## Finding the strain along [001] under uniaxial stress that gives NiSe (P4_2/mmc) its wanted mean nearest-neighbour distance

For NiSe (P4_2/mmc), we search for the strain along [001] under uniaxial stress that yields a mean nearest-neighbour distance of 2.318 Å within 0.001 Å, running r2SCAN calculations in VASP. Only the settings -3, -1.5, 0, +1.5 and +3 % enter the calculations, so the answer must come from among them.

A first run at 0 % returns 2.313 Å. The current result is too low, and stretching a crystal usually moves its atoms apart. The next run therefore uses +3 % and yields 2.325 Å. The linear estimate from the last two runs points to about +1.2 %. We run the nearest available setting, +1.5 %, and obtain 2.318 Å. With this result inside the tolerance, the search concludes.